**Search for a prescribed minimum direct gap among sheets that contain platinum**

PBE+D3(BJ) calculations in GPAW, one candidate at a time, are used to find which of 13 sheets that contain platinum reaches a minimum direct gap of 1.26 eV within 0.06 eV.

Each candidate's mean nearest-neighbour distance, taken from earlier calculations, is listed in the table.

| candidate | form | mean nearest-neighbour distance (Å) |
|---|---|---|
| Pt3Se5S | 2 layers | 2.4715 |
| HfPtS4 | 2 layers | 2.4322 |
| Pt3SeS5 | single layer | 2.4055 |
| PtPBr | 5 layers | 2.4828 |
| PtO2 | parallel, O over O | 2.0426 |
| PtTe2 | parallel, Te over Te | 2.6860 |
| Zr2PtSnS8 | 2 layers | 2.4665 |
| Pt2SnS6 | single layer | 2.4158 |
| HfPtSe3S | 4 layers | 2.5152 |
| Pt2PBr | 2 layers | 2.4576 |
| PtTeSe | parallel, Te over Se | 2.5949 |
| PtSe2 | turned 180°, Se over a deeper Se | 2.5176 |
| PtS2 | parallel, S over a deeper S | 2.3915 |

Earlier results for sheets that contain platinum show that a larger mean nearest-neighbour distance mostly goes with a smaller minimum direct gap, which guides the choice. The first candidate, PtTeSe, gives 0.61 eV. This is too low, so a crystal with a smaller mean nearest-neighbour distance follows: PtS2 (2.3915 Å), giving 1.19 eV. Too low. A smaller mean nearest-neighbour distance is needed, so PtO2 (mean nearest-neighbour distance 2.0426 Å) is calculated, giving 2.01 eV. The search ends without a match. The results so far and the guiding rule place the wanted mean nearest-neighbour distance between 2.0426 Å and 2.3915 Å, but no untried candidate falls in this interval. The closest result is that of PtS2, at 1.19 eV.